Biaxial strain in the (001) plane required for a target mean nearest-neighbour distance of Cu3Au (Cu3Au type)

At which biaxial strain in the (001) plane does the mean nearest-neighbour distance of Cu3Au (Cu3Au type) reach 2.650 Å, within 0.001 Å? Calculations with CHGNet 0.3.0 in the chgnet package answer this. The choice of setting is restricted to 0, +1.2, +2.4 and +3.6 %.

The first run, at +3.6 %, gives 2.641 Å. With the first run at an extreme setting giving too low a value, the search can continue on one side only. It continues with +2.4 %, which gives 2.650 Å. This meets the target within the tolerance, and no further runs are needed.